### Which biaxial strain in the (0001) plane brings the volume per atom of Nd (hcp) to a set value

For Nd (hcp), the volume per atom is to be brought to 26.84 Å³, within 0.06 Å³, by choosing the biaxial strain in the (0001) plane. Calculations with PBEsol in VASP at different settings settle the question. Calculations are available only at -3, -2, -1 and 0 %, so the answer has to be chosen from among these settings.

The first run, at -2 %, gives 27.18 Å³.

The result up to now is too high. It is known that stretching a crystal usually gives it more volume, so the setting should be changed in that sense, and we therefore try -3 %, obtaining 26.81 Å³.

With this result inside the tolerance, the search is finished.

An interpolation between the runs puts exactly 26.84 Å³ at roughly -2.92 %.